Which of 10 crystals of space group R3m that contain oxygen has a band gap of 2.7 eV, within 0.1 eV? The band gap is calculated with LAK in VASP, one candidate at a time. Before these calculations, all structures had been relaxed with PBEsol.

Known beforehand for all candidates is the mean atomic mass, given here:

| candidate | mean atomic mass (u) |
|---|---|
| ZrHfNO | 74.93 |
| FePO3 | 26.96 |
| MgScGaO4 | 29.00 |
| HfCrNO | 65.12 |
| ZrNbPb2O6 | 69.45 |
| ZnAl3GaCdO8 | 32.60 |
| BiFeO3 | 62.56 |
| SrGeCO | 47.06 |
| Ga2O3 | 37.49 |
| Sc2O3 | 27.58 |

The search is guided by earlier results for crystals of space group R3m that contain oxygen, in which a higher mean atomic mass mostly came with a smaller band gap.

First, HfCrNO is calculated. Result: 0.0 eV. Too low. A crystal with a lower mean atomic mass is chosen, ZnAl3GaCdO8 (32.60 u), and gives 3.7 eV. A straight line through the two latest results gives a mean atomic mass of about 41.39 u. Ga2O3 comes nearest with 37.49 u, and its result is 2.9 eV. Since the value is above the target, the search moves to a higher mean atomic mass. SrGeCO, at 47.06 u, yields 0.0 eV. After four runs, the search stops without a result. The target was 2.7 eV. The results and the search rule place the mean atomic mass of the wanted crystal between 37.49 u and 47.06 u, and none of the remaining candidates has a mean atomic mass in this interval. The nearest value came from Ga2O3, at 2.9 eV.